**Finding the biaxial strain in its plane that gives Sn3Se2S4 (single layer) a target band gap**

The question is which biaxial strain in its plane brings the band gap of Sn3Se2S4 (single layer) to 1.424 eV within 0.004 eV. I calculate this with r2SCAN in VASP 6.6.1. The available settings are 0, +0.75, +1.5 and +3 %, and I have no runs between them.

I start at 0 %, which gives 1.340 eV. The first run uses the setting at one end of the range and gives a value that is too low. Only settings on one side remain, so +1.5 % comes next. It gives 1.384 eV. A linear estimate gives about +2.86 %. The nearest setting to that is +3 %, where the result is 1.422 eV. With this, the search is done. The result is within the tolerance, and it took three runs.